At which share of Ag replaced by Au does the formation energy of La3Ag4Sn4 (Immm) come to -0.67 eV/atom, within 0.01 eV/atom? This is found out here by a series of calculations with PET-MAD-S 1.6, carried out in UPET. Runs are restricted to a fixed set of settings, namely 0, 25, 50, 75 and 100 %.

At 50 %, the first run gives -0.71 eV/atom. Since the value is too low and the right direction is not yet known, a second run is made at 75 %. This gives -0.76 eV/atom. A straight line through the last two runs reaches the target at about 30 %. The nearest setting available is 25 %, where -0.68 eV/atom is obtained. The target is therefore met within the tolerance, and the search ends here after three runs.